# Searching over the pressure for a wanted mean nearest-neighbour distance of SnPbPF (Amm2)

This search concerns SnPbPF (Amm2). We want its mean nearest-neighbour distance to come to 2.6037 Å, within 0.0020 Å, by choosing the pressure. Each setting is calculated with PBEsol in VASP 6.6.1. Settings in between cannot be run. The allowed settings are 0, 1, 2 and 4 GPa.

At 0 GPa, the first run gives 2.6141 Å. The result so far is too high. We know that pressure usually brings the atoms closer together. So the next run uses 1 GPa. It gives 2.6050 Å. This value is close enough to the target. No further runs are needed.